# Finding the biaxial strain in the (0001) plane at which Al5Sb4As (R3m) has a desired minimum direct gap

Calculations with PBEsol in VASP were used to locate the biaxial strain in the (0001) plane at which the minimum direct gap of Al5Sb4As (R3m) came to 0.389 eV, within 0.008 eV. Only the settings -2, -1, 0, +1 and +2 % were available for the calculations.

The search began at −1 %, which gave 0.428 eV. The first value was too high. To find the direction of change, a run at −2 % was added, yielding 0.463 eV.

A linear estimate from the last two runs placed the target near +0.1 %. The run at 0 %, the closest available setting, yielded 0.392 eV. The result was accordingly accepted as matching the target of 0.389 eV, and the search was stopped.

For reference, the complete set of runs is tabulated below in the order of execution.

| strain (%) | minimum direct gap (eV) |
|---|---|
| −1 | 0.428 |
| −2 | 0.463 |
| 0 | 0.392 |